### Matching a target minimum direct gap within a set of crystals that contain zirconium

Target: a minimum direct gap of 1.99 eV, within 0.10 eV, among 11 crystals that contain zirconium. Candidates are calculated one at a time with WC in GPAW 26.7.0.

The table below lists the mean nearest-neighbour distance of every candidate, taken from earlier calculations.

```
candidate         structure  mean nearest-neighbour distance (Å)
BaZrGa2O6            P4/mmm                               2.0738
ZrCoP          half-Heusler                               2.4452
ZrO2               P4_2/nmc                               2.0674
ZrCoBi         half-Heusler                               2.6612
ZrSiO4                P-6m2                               1.7074
ZrO2               fluorite                               2.1893
BaSrZr2O6             Fm-3m                               2.2482
PbZrO3     cubic perovskite                               2.2377
ZrCoSb         half-Heusler                               2.6093
ZrCoAs         half-Heusler                               2.5017
ZrSi2O6                  C2                               1.6669
```

The choice relies on earlier results for crystals that contain zirconium: where the mean nearest-neighbour distance is larger, the minimum direct gap is mostly smaller. The search begins with ZrO2 (fluorite), which gives 3.77 eV. Above target. ZrCoSb, whose mean nearest-neighbour distance is larger at 2.6093 Å, gives 1.78 eV. By a linear estimate from the last two results, the target lies at about 2.5650 Å in mean nearest-neighbour distance. Next is ZrCoAs (2.5017 Å): 1.96 eV. With a target of 1.99 eV, this crystal meets the criterion, and no further crystals are needed.